# Search for the biaxial strain in the (0001) plane that yields a target minimum direct gap in WS2 (P6_3/mmc)

The biaxial strain in the (0001) plane required for the minimum direct gap of WS2 (P6_3/mmc) to reach 2.054 eV, within a tolerance of 0.009 eV, is located by a series of LDA runs in Elk. The crystal structures had been relaxed beforehand with PBE+D3(BJ). The accessible settings were limited to -3, -1.5, 0, +1.5 and +3 %, and no intermediate values were considered.

At -3 %, a value of 2.076 eV is obtained. The value from the first run at an extreme setting was found to be too high, which left settings on one side only. -1.5 % was taken next and gave 2.029 eV. No setting meets the tolerance. The neighbouring settings -3 % and -1.5 % give results either side of the target of 2.054 eV, but neither lies close enough. The nearer is -3 %, with 2.076 eV, and a straight line between the two results reaches 2.054 eV at about -2.3 %.